Calculations with CHGNet 0.3.0 in the chgnet package are used to determine the strain along [001] under uniaxial stress at which the mean nearest-neighbour distance of MnCoNi2 (Pmmm) equals 2.46 Å, within 0.01 Å. Calculations are available only at the following settings: -4.5, -3, -1.5 and 0 %.

At −3 %, the first run yields 2.39 Å. It is known that stretching a crystal usually moves its atoms apart. As the value was too low, the search moved to −1.5 %, and the result was 2.42 Å.

From a straight line through the two latest runs, the target lies at about +0.5 %. The nearest setting available is 0 %. It gives 2.46 Å. This meets the target: at 0 %, the value is 2.46 Å, found after three runs.